**Finding the pressure for a set mean nearest-neighbour distance in TaSi (P6_3/mmc)**

Here, LDA calculations in VASP 6.6.1 locate the pressure that gives TaSi (P6_3/mmc) a mean nearest-neighbour distance of 2.4489 Å to within 0.0010 Å. Only the settings 0, 1.5, 3 and 4.5 GPa are available for this search.

The initial setting is 0 GPa, and the result is 2.4632 Å. So far the result is too high, and pressure usually brings the atoms closer together. The next run therefore uses 1.5 GPa and yields 2.4560 Å. A straight line through the two latest results meets the target near 3.0 GPa. The closest available setting is 3 GPa, which gives 2.4492 Å. This meets the target of 2.4489 Å within the tolerance, so no further run follows.